The aim is to find the strain along [11-20] under uniaxial stress at which MgSnAs2 (R3m) has a volume per atom of 27.935 Å³ to within 0.020 Å³. Each run is a PET-MAD-S 1.6 calculation in UPET 0.3.1. Only -1.5, -0.75, 0, +0.75 and +1.5 % can be used as settings for the runs.

At 0 %, the first calculation yields 27.857 Å³. The value so far is too low. Since stretching a crystal usually gives it more volume, the next run uses +1.5 %, which gives 28.000 Å³.

By a linear estimate, the target lies at about +0.82 %. The next run uses +0.75 %, the nearest available, and gives 27.932 Å³. With the result this close to 27.935 Å³, within the tolerance, no further runs are needed. The search took three runs.